## Finding a crystal with a given band gap among crystals of space group P3m1 that contain arsenic

There are 10 crystals of space group P3m1 that contain arsenic to choose from. We want a band gap of 1.16 eV, with a tolerance of 0.05 eV. GPAW computes one candidate at a time with PW91. A separate relaxation with PBEsol gave the crystal structures. The following table shows the mean atomic mass for each candidate. These values are known in advance.

| candidate | mean atomic mass (u) |
|---|---|
| Ga2AsN | 57.09 |
| GaIn2As2N | 77.20 |
| In3As2P | 87.55 |
| Ca4SbAsSe | 62.28 |
| AlGa2SbAs2 | 73.01 |
| Al2GaAs3 | 58.08 |
| In3AsP2 | 80.22 |
| GaSb2As3 | 89.67 |
| AlGa7As8 | 69.65 |
| GaInAsP | 72.61 |

The choice rests on earlier results for crystals of space group P3m1 that contain arsenic. There, a higher mean atomic mass mostly comes with a smaller band gap. The first candidate is GaSb2As3. Its band gap comes out as 0.00 eV. The result lies below the target. So we move to a lower mean atomic mass. Ca4SbAsSe, with 62.28 u, gives 1.18 eV. This matches the target of 1.16 eV. The crystal sought is found after two runs.